This experiment searches 12 films with (100) faces that contain germanium for a work function of 4.7 eV, allowing 0.1 eV either way. Each candidate is calculated separately with PBEsol, using GPAW 26.7.0.

Earlier calculations give the mean nearest-neighbour distance for every candidate, as the following table shows.

```json
[
  {"candidate": "LaFeGe3(100)", "crystal structure": "I4mm", "film": "6.5 Å", "mean nearest-neighbour distance (Å)": 2.50},
  {"candidate": "GeC3(100)", "crystal structure": "Imm2", "film": "5.7 Å", "mean nearest-neighbour distance (Å)": 1.57},
  {"candidate": "Ti2Si3Ge(100)", "crystal structure": "C2", "film": "8.4 Å", "mean nearest-neighbour distance (Å)": 2.54},
  {"candidate": "MgMnGe(100)", "crystal structure": "–", "film": "8 Å, Mg at the surface", "mean nearest-neighbour distance (Å)": 2.53},
  {"candidate": "CoNiSiGe(100)", "crystal structure": "P2_1", "film": "4.5 Å", "mean nearest-neighbour distance (Å)": 2.33},
  {"candidate": "LaRhGe3(100)", "crystal structure": "I4mm", "film": "6.6 Å", "mean nearest-neighbour distance (Å)": 2.57},
  {"candidate": "NiRuGe2(100)", "crystal structure": "P2_1", "film": "9.4 Å", "mean nearest-neighbour distance (Å)": 2.41},
  {"candidate": "CaNi2Ge2(100)", "crystal structure": "I4/mmm", "film": "6.1 Å", "mean nearest-neighbour distance (Å)": 2.42},
  {"candidate": "YCu2Ge2(100)", "crystal structure": "I4/mmm", "film": "6.0 Å", "mean nearest-neighbour distance (Å)": 2.51},
  {"candidate": "CoPdSiGe(100)", "crystal structure": "P2_1", "film": "14.1 Å", "mean nearest-neighbour distance (Å)": 2.38},
  {"candidate": "TiSiGe(100)", "crystal structure": "Fdd2", "film": "3.7 Å", "mean nearest-neighbour distance (Å)": 2.49},
  {"candidate": "Pt2SiGe(100)", "crystal structure": "Pmn2_1", "film": "7.3 Å", "mean nearest-neighbour distance (Å)": 2.41}
]
```

Among films with (100) faces that contain germanium, a larger mean nearest-neighbour distance has mostly gone together with a smaller work function in earlier results. The search uses this as a guide.

The first candidate is CaNi2Ge2(100), with a work function of 3.9 eV. The result lies below the target, which points to a smaller mean nearest-neighbour distance. The next candidate is GeC3(100), with 1.57 Å, and it gives 5.1 eV. The value is too high, so the search turns to a larger mean nearest-neighbour distance: CoNiSiGe(100), at 2.33 Å, gives 4.7 eV. The deviation is within the tolerance. The crystal sought has therefore been found after three runs.